Thickness of a film with (11-20) faces as a control parameter for the electron affinity of MgZnO2 (P3m1)

At which thickness of a film with (11-20) faces does the electron affinity of MgZnO2 (P3m1) come to 3.600 eV, within 0.010 eV? This is determined from PBE+D3(BJ) calculations carried out in Quantum ESPRESSO. The crystal structures used here had previously been relaxed with PBE. Runs can be performed at 4.9, 6.6, 8.2 and 9.9 Å and at no other settings.

The first run, at 4.9 Å, gives 3.495 eV. The search began at an extreme of the available settings. The value obtained there was too low, which leaves only settings on one side. Of these, 8.2 Å is taken next and gives 3.652 eV. Since the results at 4.9 Å and 8.2 Å bracket the target, an intermediate setting, 6.6 Å, is chosen next. The value there is 3.600 eV. Since this is within the tolerance, the search terminates here, having required three runs.